Finding the share of Te replaced by S at which Mg3CdTe3Se (Pmm2) reaches a target lattice parameter a

The aim here is to find the share of Te replaced by S at which the lattice parameter a of Mg3CdTe3Se (Pmm2) equals 4.2160 Å to within 0.0200 Å. The calculations use PET-MAD-S 1.6 as implemented in UPET. Calculations are available only at 0, 33.3, 66.7 and 100 %.

The initial run is made at 33.3 % and gives 4.3492 Å.

The result lies above the target. To find out which way to move, a second run is made at 0 %, giving 4.5018 Å.

A straight line through the last two runs reaches the target at about 62 %. The nearest available setting is 66.7 %, which gives 4.2187 Å.

This meets the target 4.2160 Å within the tolerance, and no further run is needed.